For MgO (rock salt), the strain along [001] under uniaxial stress is sought at which the uniaxial stress equals -2.242 GPa to within 0.500 GPa. The calculations employ rigid-ion Morse and were run in LAMMPS. The available settings are limited to -2, -1, +1 and +2 %, and calculations at intermediate values are not possible.

The initial run was made at +2 % and produced 4.234 GPa.

The value obtained so far is too high. Since more stretching needs more tensile stress, the next run was made at -1 %, which gives -2.551 GPa. The search is therefore complete, having required two runs in total.